Which pressure brings the mean nearest-neighbour distance of ZnS (zinc blende) to 2.3171 Å, give or take 0.0020 Å? The calculations below, done with Stillinger-Weber in LAMMPS 22 Jul 2025, settle it. Runs were only possible at 0, 1.5, 3 and 4.5 GPa, so the answer is limited to those points.

I began at 0 GPa and got 2.3409 Å. The value so far is too high. Since pressure usually brings the atoms closer together, the next setting to try is 3 GPa, which gave 2.3171 Å. That matches 2.3171 Å within tolerance, so the search is done.